What strain along [0001] under uniaxial stress puts the phonon-limited electron mobility at 300 K across the stress of BeO (wurtzite) at 460.1 cm²/(V s)? Within 4.0 cm²/(V s) is good enough. We try settings one by one with PBEsol in Quantum ESPRESSO 7.5. For the mobility, the bands were fitted to HSE06 in VASP, and the electron–phonon couplings come from a GGA in Quantum ESPRESSO. Runs are possible at -3.6, -2.4, -1.2 and 0 %. That's the full list.

Let's begin at -2.4 %. We get 420.1 cm²/(V s). The value is too low. To see which way it moves, we need a second run. At -3.6 % it's 378.9 cm²/(V s). The straight line through the last two results reaches the target near -1.2 %. So next is -1.2 %, the closest we have. That gives 436.6 cm²/(V s). A linear estimate from the last two runs says about -0.2 %. Closest available is 0 %. It gives 461.6 cm²/(V s). That is inside the tolerance. We end the search after four runs.